Target transverse strain for Ga2O3 (C2/m) and the strain along [001] under uniaxial stress that yields it

Search for Ga2O3 (C2/m): at what strain along [001] under uniaxial stress is the transverse strain equal to -0.857 %, within 0.080 %? Each run is a PBEsol calculation in VASP 6.6.1. Runs are available only at -2.4, -1.2, +1.2 and +2.4 %.

The search starts at -2.4 %. The result is 0.794 %. Current value: too high. It is known that a crystal that is stretched in one direction usually shrinks across it. That points to -1.2 %, which gives 0.409 %. A linear estimate from the last two runs puts the target at about +2.7 %. The next run is at +2.4 %, the nearest setting. Result: -0.814 %. That is close enough to -0.857 %. Search done after three runs.

All runs are listed below in the order in which they were made.

<table>
<tr><th>strain (%)</th><th>transverse strain (%)</th></tr>
<tr><td>-2.4</td><td>0.794</td></tr>
<tr><td>-1.2</td><td>0.409</td></tr>
<tr><td>2.4</td><td>-0.814</td></tr>
</table>